For SnPb4Se3S2 (R-3m), the question is what biaxial strain in the (0001) plane gives a density of 7.510 g/cm³, within 0.010 g/cm³. Runs at different settings were calculated in VASP with r2SCAN. It should be kept in mind that runs are possible only at -2, -1, 0, +1 and +2 %.

The first run, at 0 %, gives 7.430 g/cm³.

At this stage the value is too low. Since stretching a crystal usually lowers its density, the search moved to -1 %, and the calculation there gave 7.505 g/cm³.

Since this lies within the tolerance, no further runs are needed.